A search was made among 12 crystals that contain germanium for a Young's modulus of 131.0 GPa, within 4.0 GPa, with each candidate calculated in turn using PET-OMAD-S in UPET 0.3.1.

For each candidate, the volume per atom obtained in earlier calculations is listed in the table that follows.

```
candidate,volume per atom (Å³)
GePb3 (P2/m),27.93
Si9Ge (I-4),20.26
Ge5Sn3 (P-43m),27.07
Si2Ge3C (P3m1),17.94
LaInGe (P6_3/mmc),25.91
GeSnTeSe (P4/mmm),26.46
Si5GeSn2 (Pmm2),23.52
Ge3C (Cm),16.80
Si3GeSn2 (P3m1),24.60
Ba3Al3SiGe2H3 (R3),20.62
GeSnTeS (R3m),25.15
Ta2SiGe (Immm),15.93
```

For crystals that contain germanium, previous results indicated that the volume per atom and the Young's modulus mostly moved in opposite directions, those with a larger volume per atom having a lower Young's modulus. This informed the selection.

1. The search began with Si9Ge, which gave a Young's modulus of 124.7 GPa.
2. As the value fell short of the target, the next candidate was Si2Ge3C, whose volume per atom was smaller at 17.94 Å³. The result was 128.5 GPa.

This result identified the crystal that had been sought, after two runs.